## Strain along [100] under uniaxial stress needed for a chosen uniaxial stress in Ba2HfGeO6 (P4/mmm)

Goal: find the strain along [100] under uniaxial stress that gives Ba2HfGeO6 (P4/mmm) a uniaxial stress of 2.5 GPa, to within 0.5 GPa. Each run is a PET-OMat-S calculation in UPET. The available settings are -2, -1, +1 and +2 %. No other settings can be run.

Starting at -1 % yields -2.5 GPa.

The value so far is too low. Since more stretching needs more tensile stress, the next setting is +1 %. It gives 2.2 GPa.

That matches 2.5 GPa within the tolerance, and the search is done.